Search among crystals with the rock-salt structure for a given shear modulus

A crystal with a shear modulus of 33 GPa (tolerance 6 GPa) is sought among 10 crystals with the rock-salt structure. Each candidate is calculated in turn, using PBE in CP2K. Earlier calculations give the mean nearest-neighbour distance of all candidates. They are collected in the following table.

| candidate | mean nearest-neighbour distance (Å) |
|---|---|
| TlI | 3.5592 |
| NiO | 2.1195 |
| ScAs | 2.7444 |
| SiC | 2.0259 |
| YSb | 3.1067 |
| PtSi | 2.5261 |
| LiBr | 2.7629 |
| VN | 2.0627 |
| InSe | 2.9677 |
| TlCl | 3.2716 |

Previous results show that, for crystals with the rock-salt structure, the mean nearest-neighbour distances and shear moduli mostly move in opposite directions: a larger mean nearest-neighbour distance goes with a lower shear modulus. The choice was made accordingly.

For NiO, taken first, the shear modulus is found to be 68 GPa. The value exceeds the target. A larger mean nearest-neighbour distance is chosen, that of PtSi (2.5261 Å), giving 27 GPa. This crystal is the one sought, and the search ends here.